Finding the biaxial strain in the (100) plane that gives HfSnPb2O6 (I4/m) the wanted minimum direct gap

Task: find the biaxial strain in the (100) plane at which the minimum direct gap of HfSnPb2O6 (I4/m) reaches 2.402 eV, within 0.005 eV. We answer this with PBEsol calculations in VASP 6.6.1. You can run the calculation at -1.6, -0.8, 0, +0.8 and +1.6 %, but at no other setting.

The search starts at +1.6 %, with a result of 2.320 eV. Our first run took an end setting. The value came out too low. So we can only move in one direction. We try 0 % and get 2.390 eV. The step helped, but not enough. The next run is further on, at -0.8 %. It gives 2.417 eV. Settings -0.8 % and 0 % sit next to each other. The target 2.402 eV falls between their results. Neither is close enough. The nearer one is 0 %, with 2.390 eV. Drawing a line between them, we reach the target at about -0.36 %.